The task: find, among 11 crystals of three elements, a crystal whose maximum zone-centre phonon frequency without LO shift is 1819 cm⁻¹, within 20 cm⁻¹. Each candidate gets its own PBEsol calculation in Quantum ESPRESSO 7.5. Earlier calculations give the mean nearest-neighbour distance of each candidate:

| candidate | mean nearest-neighbour distance (Å) |
|---|---|
| ScInS2 (R-3m) | 2.696 |
| PdSeS (Pca2_1) | 2.278 |
| Ba2AuN (R3m) | 2.894 |
| ZrPdSn (half-Heusler) | 2.731 |
| Sc2GaN3 (P-3m1) | 2.183 |
| NaCrS2 (R-3m) | 2.507 |
| AlAgO2 (R-3m) | 1.964 |
| Ca2RuH6 (Fm-3m) | 1.886 |
| ScAlAg2 (Heusler) | 2.819 |
| AgInTe2 (P3m1) | 2.743 |
| GaInAs2 (P-4m2) | 2.514 |

Earlier results on crystals of three elements point to a trend: where the mean nearest-neighbour distance is larger, the maximum zone-centre phonon frequency without LO shift is mostly lower. This trend guides the choice.

First we calculate AgInTe2, which gives a maximum zone-centre phonon frequency without LO shift of 181 cm⁻¹. That is too low, so we turn to a crystal with a smaller mean nearest-neighbour distance: Ca2RuH6, with 1.886 Å. It gives 1825 cm⁻¹. So this is the crystal we want. The search takes two runs in total.